To identify which of 13 films that contain nitrogen reaches a band gap of 2.152 eV within 0.100 eV, the band gap is calculated candidate by candidate with PBEsol as implemented in Quantum ESPRESSO. Values of the mean nearest-neighbour distance are available from earlier calculations for all candidates and are collected in the table below.

```
candidate       crystal structure                     film  mean nearest-neighbour distance (Å)
AlGa5N6(10-10)               P31m                   14.3 Å                                1.899
AlBN2(100)                 Pmn2_1                    7.1 Å                                1.601
HfN(11-20)              NiAs type                    9.4 Å                                2.167
GaAlN2(11-20)                P3m1                    7.9 Å                                1.862
AlN(11-20)               wurtzite                    9.3 Å                                1.845
ScGaN2(11-20)                P3m1                    5.0 Å                                1.929
HfNb2CN2(001)                Immm                   14.1 Å                                2.160
Sc3AlInN5(110)               I4mm                    4.4 Å                                2.083
TaNbN2(100)                  Imm2                    8.7 Å                                2.105
TaMoN2(10-10)                   –    7 Å, N at the surface                                2.120
Zr5CN4(100)                  C2/m                    4.7 Å                                2.095
TaNb3N4(10-10)                  –  10 Å, Ta at the surface                                2.144
LaTaN2O(110)                 Fmmm                    8.4 Å                                2.061
```

Earlier results for films that contain nitrogen show that those with a larger mean nearest-neighbour distance mostly have a smaller band gap. This trend was used to guide the choice of candidates.

For Zr5CN4(100), the first crystal calculated, the band gap comes out as 0.000 eV. The value is too low, and AlN(11-20), having a smaller mean nearest-neighbour distance of 1.845 Å, is therefore examined. It gives 2.953 eV. From a straight line through the last two points, the target is expected near a mean nearest-neighbour distance of 1.913 Å. Among those remaining, AlGa5N6(10-10) (1.899 Å) is nearest, and its calculation gives 2.101 eV. The target of 2.152 eV is reached within the tolerance, and the search was completed after three runs with this crystal.